The question is at which pressure the density of TiSn3Se6S2 (P3m1) reaches 5.75 g/cm³, within 0.03 g/cm³, and PET-MAD-S 1.6+D3(BJ) calculations in UPET are used to find it. The calculations can only be done at 0, 1.5, 3 and 4.5 GPa, not at values in between.

The search begins at 0 GPa, which gives 5.35 g/cm³.

The value so far is too low, and since pressure raises the density, the next setting to try is 3 GPa, which gives 5.75 g/cm³. That is within the tolerance of the target, so the search stops here.